I searched for the biaxial strain in the (001) plane at which the calculated effective hole mass of Ge7SnSe6S2 (Pm) equals 0.57 mₑ within 0.01 mₑ. All runs used rev-vdW-DF2 in VASP 6.6.1. Only a fixed set of settings could be run, namely -1.6, -0.8, 0, +0.8 and +1.6 %.

The starting point was 0 %, where the value came out as 0.50 mₑ. As the result was below the target and its direction of change was not yet known, I tried -1.6 % next and obtained 0.45 mₑ. The last two runs, joined by a straight line, point to about +2.24 %. I therefore calculated at +1.6 % and obtained 0.60 mₑ. According to a linear estimate, the target lies at about +0.96 %. The run at +0.8 %, as close to this as the settings allow, gave 0.55 mₑ. The search ended without a match. The target of 0.57 mₑ falls between the results for the neighbouring settings +0.8 % and +1.6 %, but both lie outside the tolerance. I report +0.8 % as the closest, at 0.55 mₑ, and linear interpolation places the target near +1.12 %.

The complete sequence of runs is given below.

```json
[
  {"strain (%)": 0, "hole mass (mₑ)": 0.50},
  {"strain (%)": -1.6, "hole mass (mₑ)": 0.45},
  {"strain (%)": 1.6, "hole mass (mₑ)": 0.60},
  {"strain (%)": 0.8, "hole mass (mₑ)": 0.55}
]
```